I wanted to find the share of P replaced by C at which the bulk modulus of MoP (WC type) reaches 307.20 GPa, within 7.00 GPa, using PBEsol calculations in VASP. My runs are restricted to a fixed set of settings, namely 0, 33.3, 66.7 and 100 %.

The first run, at 0 %, gave 237.86 GPa.

I started at the end of the available range and got a value that was too low. That leaves only the settings on one side, and I continued with 66.7 %, which gave 305.73 GPa. The result lies within the tolerance of the target, so no further runs are needed.